One of 9 crystals of space group R3m is to be found whose volume per atom is 21.633 Å³, to within 0.300 Å³. PBE calculations in CP2K 2026.2 treat one candidate at a time.

Each candidate's mean atomic mass, known in advance, is given below.

```
candidate,mean atomic mass (u)
Ta2Nb2SiC3,76
ZrTiC,50
TaGe2Sb,112
Y2ScAl2N5,35
Ta4Si3,115
CuSnTeSe,97
ZrNbSiN,57
Ga2CO,42
CuInS2,61
```

For crystals of space group R3m, a higher mean atomic mass has mostly gone with a larger volume per atom in earlier results, and the choice follows this.

The first candidate is Ta2Nb2SiC3. Its volume per atom comes out as 12.771 Å³.

The value falls short of the target, so the choice moves to a higher mean atomic mass. TaGe2Sb (112 u) gives 21.524 Å³.

With this result the target 21.633 Å³ is met, and this crystal is the answer.